# Pressure required for a target band gap in InAgMo2O8 (I-4)

The target is a band gap of 0.812 eV for InAgMo2O8 (I-4), within 0.010 eV, and the setting to be found is the pressure. All runs use PBE in CP2K. Only the settings 0, 5, 10, 15 and 20 GPa can be used for the calculations.

The first run, at 0 GPa, gives 0.834 eV. The starting setting sat at the edge of what is available, and the value it produced is too high. That leaves only settings on one side. Running 5 GPa next gives 0.810 eV.

With this result inside the tolerance, the search for 0.812 eV is complete after two runs. An interpolation between the runs gives about 4.58 GPa as the setting for exactly 0.812 eV.